# Worked problem: a target longitudinal speed of sound among crystals of space group P2 that contain oxygen

Sought is a crystal among 11 crystals of space group P2 that contain oxygen whose longitudinal speed of sound lies within 0.1 km/s of 6.1 km/s. Calculations use MACE-MPA-0 in MACE, one candidate after another.

For each candidate, earlier calculations provide the volume per atom:

```
candidate    volume per atom (Å³)
MgTiTa2O8                  11.377
TaNbBi2O8                  13.905
YScTa2O8                   12.600
LaYTaNbO8                  13.405
Na6BiSbO8                  13.199
HfTa2ZnO8                  11.961
Zr2TiSi3O12                16.278
MgZrTa2O8                  12.048
MgHfTa2O8                  11.909
LaYNb2O8                   13.437
SiSn3O8                    11.114
```

Earlier results for crystals of space group P2 that contain oxygen show that those with a larger volume per atom mostly have a lower longitudinal speed of sound. This guides the choice of the next candidate.

For YScTa2O8, the first candidate, the calculation gives 5.6 km/s.

Below the target: a smaller volume per atom is needed, and MgTiTa2O8, at 11.377 Å³, gives 6.1 km/s.

The search therefore ends here, after two runs, with the crystal that reaches 6.1 km/s.